## Which of the crystals of space group P1 that contain rhodium has the density we want

Here we have 8 crystals of space group P1 that contain rhodium, and we want the one whose density is 4.14 g/cm³, within 0.40 g/cm³. We'll compute density candidate by candidate with PBE in VASP.

We already have the mean atomic mass for every candidate, listed below.

| candidate | mean atomic mass (u) |
|---|---|
| Li2Rh | 38.93 |
| Rh3Os5 | 157.49 |
| Pt9Rh7 | 154.76 |
| NaRh | 62.95 |
| Cu3Ag2RhIr6 | 138.55 |
| Ag6PdRh3 | 106.24 |
| CuAu2Rh5 | 121.50 |
| Cu5Rh8RuOs2 | 101.41 |

For crystals of space group P1 that contain rhodium, a higher mean atomic mass has mostly gone with a higher density in earlier results, so that's a useful guide here.

First up is NaRh: 6.23 g/cm³.

The value being too high, the search turns to Li2Rh, which has a lower mean atomic mass (38.93 u). Its calculated value is 4.40 g/cm³.

So the search stops here: this crystal is the one, found after two runs.